This report tracks a search for the biaxial strain in the (10-10) plane that brings the volume per atom of AlAs (wurtzite) to 22.169 Å³ within 0.050 Å³, using SevenNet-l3i5+D3(BJ) in SevenNet 0.13.0. At present, runs can be done only at -3, -2, -1 and 0 %.

The first run, at 0 %, gives 22.764 Å³. So far the result is too high, and stretching a crystal usually gives it more volume. The search therefore moves to -2 %, giving 22.259 Å³.

The last step went the right way but not far enough, so the next run is at -3 %, further on. It gives 22.008 Å³. No setting meets the target. -3 % and -2 % are neighbours and bracket 22.169 Å³, yet both miss the tolerance. Closest: -2 %, at 22.259 Å³. Linear interpolation places the target near -2.4 %.